**Finding a crystal with the wanted degree of spin polarisation near the Fermi level among crystals that contain niobium**

We search 14 crystals that contain niobium for one with a degree of spin polarisation near the Fermi level of 34.35 %, within 3.00 %, and calculate each candidate in turn with PBE in CP2K. We take the structures from an earlier relaxation with PBEsol.

The known mean atomic mass of every candidate appears in the following table.

| candidate | structure | mean atomic mass (u) |
|---|---|---|
| NbCo4W | F-43m | 85.41 |
| Sr2NbRuO6 | C2/m | 46.52 |
| BaNbMnP2 | I-4m2 | 69.42 |
| NbCoNiIr | Pmmm | 100.69 |
| NbVO4 | Cmmm | 34.64 |
| NbMn2RuO6 | R3 | 39.98 |
| NbCrCN | R3m | 42.73 |
| BaNbMnSb2 | I-4m2 | 105.74 |
| Nb2MnB2 | P4/mbm | 52.47 |
| Sr2NbRuO6 | I4/m | 46.52 |
| NbMnGe | P-62m | 73.49 |
| BaNbMnAs2 | I-4m2 | 87.00 |
| Hf2Nb2CrN5 | I4/mmm | 66.48 |
| YNbFe4 | F-43m | 67.53 |

Among crystals that contain niobium, a higher mean atomic mass mostly goes with a lower degree of spin polarisation near the Fermi level, according to earlier results. This guides which candidate we try. The first candidate is Sr2NbRuO6 (I4/m), and its degree of spin polarisation near the Fermi level comes out as 82.30 %. Since the value is too high, we try BaNbMnAs2, which has a higher mean atomic mass (87.00 u). It gives 29.55 %. From the last two points, a straight line gave about 83.32 u for the mean atomic mass at the target. NbCo4W, with 85.41 u, was nearest among those left and gave 14.22 %. For NbCo4W, the value goes the wrong way, which shows that the mean atomic mass is not all that counts. We need a higher result, so we take YNbFe4, with a lower mean atomic mass of 67.53 u. The calculation gives 13.82 %. The result for YNbFe4 runs against the rule of thumb, so other factors besides the mean atomic mass play a part. We need a higher result, so we take Nb2MnB2, with a lower mean atomic mass of 52.47 u. The calculation gives 35.31 %. So this crystal is the one we look for, found after five runs.